This search asks which pressure gives TaS2 (CdI2 type) a product of resistivity and mean free path of 12.13 ×10⁻¹⁶ Ω m², to within 0.05 ×10⁻¹⁶ Ω m². Each step is a PBE+D3(BJ) calculation in VASP. Each candidate setting must come from this list: 0, 2, 4 and 8 GPa.

At 0 GPa, the calculation returns 12.69 ×10⁻¹⁶ Ω m². No setting lies past the first one, and that first run gives a value that is too high. The search therefore turns to the remaining side and tries 2 GPa, which produces 12.39 ×10⁻¹⁶ Ω m². Drawing a straight line through the two latest points puts the target near 3.7 GPa. At 4 GPa, the nearest setting we can use, the value is 12.14 ×10⁻¹⁶ Ω m². This one is within the tolerance, and the search finishes.